To find which of 10 crystals that contain selenium reaches a band gap of 2.246 eV to within 0.030 eV, candidates were calculated in turn using HSE06@PBE as implemented in GPAW 26.7.0. All calculations start from geometries that had been relaxed with PBE+D3(BJ). The candidates are listed below together with their known mean atomic masses.

| candidate | mean atomic mass (u) |
|---|---|
| Pt2Sn2SeS7 (P3m1) | 78 |
| AlGa2In3Se4S2 (Cm) | 74 |
| Zr3Se5S (Cm) | 78 |
| Se2S7 (P1) | 42 |
| Zr3SeS5 (P3m1) | 57 |
| Sb3AsTe4Se2 (Pm) | 111 |
| W4Se5S3 (Cm) | 102 |
| Al8Te3Se3S2 (Pm) | 56 |
| Hf5Se4S6 (P3m1) | 93 |
| Al2Ga4Tl6Se9S3 (Cm) | 99 |

For crystals that contain selenium, earlier calculations indicate that the band gap is mostly smaller where the mean atomic mass is higher. The search made use of this.

For Sb3AsTe4Se2, the first crystal calculated, the band gap is 0.441 eV. The value being too low, the search turns to Se2S7, which has a lower mean atomic mass (42 u). Its calculated value is 2.252 eV. This crystal is therefore the one that was sought, and the search ended there.